The task is to find the strain along [001] under uniaxial stress that brings the mean nearest-neighbour distance of GaSb (zinc blende) to 2.6980 Å, within 0.0006 Å, with PET-OMat-S calculations in UPET 0.3.1. No settings other than -1.6, -0.8, 0, +0.8 and +1.6 % were accessible to the calculations.

The first run, at 0 %, gives 2.6913 Å.

Since stretching a crystal usually moves its atoms apart and the present value is too low, +1.6 % is the natural next setting. It yields 2.6977 Å. The result meets the target of 2.6980 Å within the tolerance, so the search stops here.